The mean nearest-neighbour distance of Ni3PtSi4 (Pm) is to be brought to 2.313 Å, within 0.001 Å. The required pressure is found by runs with PBE, done in VASP. Only the settings 0, 2.5, 5 and 7.5 GPa are available for runs.

The search is started at 0 GPa. The result is 2.322 Å. The present value is too high. The side to search is set by a known relation: pressure usually brings the atoms closer together. Accordingly 2.5 GPa is used. It yields 2.313 Å. With this, the tolerance is met after two runs. No further runs are made.